### Search over biaxial strain in the (001) plane for a target density of NbBiBr8 (C2/m)

This section records a search for the biaxial strain in the (001) plane at which the density of NbBiBr8 (C2/m) equals 4.958 g/cm³ to within 0.010 g/cm³. All runs used PBE+D3(BJ) in GPAW. Calculations are possible at -1.5, -0.75, 0, +0.75 and +1.5 % only, and at no other setting.

My first run was at 0 %, and the result is 4.860 g/cm³. The current value is too low. From physics, stretching a crystal usually lowers its density. The next setting is therefore -0.75 %, and there the value is 4.908 g/cm³. A straight line through the last two runs reaches the target at about -1.53 %. The nearest setting available is -1.5 %, which gives 4.958 g/cm³. I accepted this value, since it lies within the tolerance, and made no further runs.